**Searching among crystals of four elements for a crystal with a chosen formation energy**

Target for this search: a formation energy of -0.66 eV/atom, within 0.10 eV/atom, among 14 crystals of four elements. Candidates are calculated in turn with PBEsol+D3(BJ) in VASP.

Each candidate's mean nearest-neighbour distance, taken from earlier calculations, appears in the following table.

| candidate | structure | mean nearest-neighbour distance (Å) |
|---|---|---|
| MgCdHgTe3 | P3m1 | 2.77 |
| ZnCdAsBr | R3m | 2.47 |
| BiSbTe2Se | R3m | 2.99 |
| Cd4TeSe2S | P-42m | 2.58 |
| ZnIn2SnO6 | P-6m2 | 2.03 |
| MgGeAsP | I2_12_12_1 | 2.40 |
| Ga2In2SbAs3 | Pm | 2.50 |
| Mg3ZnSi2O8 | R-3m | 1.78 |
| In3AuP2Te2 | P-4m2 | 2.59 |
| Al2In2SbAs3 | Pm | 2.50 |
| Al2In4Sb5P | P3m1 | 2.64 |
| LaAl2SbO6 | P4/mmm | 2.01 |
| ZnIn2SiO6 | P-6m2 | 1.90 |
| In3AgP2Te2 | P-4m2 | 2.60 |

Guiding the choice is a rule from earlier results for crystals of four elements: a larger mean nearest-neighbour distance mostly comes with a higher formation energy.

A first calculation on In3AgP2Te2 yields -0.11 eV/atom. Too high. Next is MgGeAsP, whose mean nearest-neighbour distance of 2.40 Å is smaller, with a result of -0.22 eV/atom. Since the result is above the target, ZnIn2SnO6 is chosen next for its smaller mean nearest-neighbour distance of 2.03 Å. Its result is -1.54 eV/atom. With three runs completed, the search comes to an end without finding the wanted crystal. Both the results and the rule behind the search point to a mean nearest-neighbour distance between 2.03 Å and 2.40 Å. Among the candidates not yet computed, none has a value in that interval. The best result remains MgGeAsP's, with -0.22 eV/atom.